The target is a substitution energy of 0.42 eV, with a tolerance of 0.10 eV, and the candidates are 12 point defects in crystals that contain indium. Their substitution energy is calculated one by one with PBEsol in the unnamed plane-wave code.

Earlier calculations give the distance to the site's neighbours for each candidate, as shown in the following table.

| candidate | crystal structure | defect | mean distance to neighbours (Å) |
|---|---|---|---|
| InP | rock salt | S-doped, cell of 32 atoms | 2.7614 |
| Ga5InBAs7 | R3m | Cd-doped, cell of 56 atoms | 2.5610 |
| InAgS2 | I-42d | Pb-doped, cell of 32 atoms | 2.6742 |
| InSb | zinc blende | Au-doped, cell of 32 atoms | 2.6565 |
| KInP2S7 | C2 | Si-doped, cell of 33 atoms | 2.1356 |
| AlInIr6 | P4/mmm | Co-doped, cell of 32 atoms | 2.7518 |
| In | I4/mmm | Ga-doped, cell of 32 atoms | 3.2560 |
| GaInSb2 | R3m | Ge-doped, cell of 32 atoms | 2.7061 |
| La2ScInO6 | P2_1/c | Sn-doped, cell of 40 atoms | 2.1633 |
| LiInSe2 | I4_1/amd | Cl-doped, cell of 32 atoms | 2.8316 |
| In3Ni2 | P-3m1 | Cu-doped, cell of 30 atoms | 2.7639 |
| GaIn2AsP2 | Cm | Hg-doped, cell of 36 atoms | 2.5411 |

The choice was guided by a trend seen in earlier results for point defects in crystals that contain indium, namely that a larger distance to the site's neighbours mostly comes with a lower substitution energy.

The search begins with Hg-doped GaIn2AsP2, for which the calculation gives 1.17 eV.

As this is above the target, the next candidate is Cu-doped In3Ni2, whose distance to the site's neighbours of 2.7639 Å is larger. Its calculation yields 0.42 eV.

Since this lies within the tolerance, the crystal in question is the one sought, and the search stops after two runs.